Searching crystals of three elements for a given isotopically pure lattice thermal conductivity at 300 K

Out of 8 crystals of three elements, we want the one with an isotopically pure lattice thermal conductivity at 300 K of 80.1 W/(m K), give or take 3.0 W/(m K). Each candidate gets its own PET-OMat-S run in UPET 0.3.1.

The table below shows the transverse speed of sound for each candidate. We have these from earlier calculations.

```
candidate     structure  transverse speed of sound (km/s)
AlIn3P4           P-43m                              2.87
AlBO3              R-3c                              5.99
Ga3SbP2           I-4m2                              2.86
SiGePb             C2/m                              1.87
B2SbAs            P-4m2                              4.07
LiIrS2            P-3m1                              2.39
ScNiSb     half-Heusler                              3.22
NaMgAs           P4/nmm                              2.58
```

For crystals of three elements, a higher transverse speed of sound mostly goes with a higher isotopically pure lattice thermal conductivity at 300 K. That is what earlier results show. So it guides our choice.

For LiIrS2, the isotopically pure lattice thermal conductivity at 300 K is 12.3 W/(m K). That's our starting point.

Too low. So next we want a higher transverse speed of sound. That's ScNiSb, at 3.22 km/s. It gives 12.9 W/(m K).

That's below the target. We go for a higher transverse speed of sound: B2SbAs, with 4.07 km/s. Result: 322.7 W/(m K).

So the search ends without a match. From what we have seen, and from the rule we used, the right crystal would have its transverse speed of sound between 3.22 km/s and 4.07 km/s. No remaining candidate has that. The closest was ScNiSb, with 12.9 W/(m K).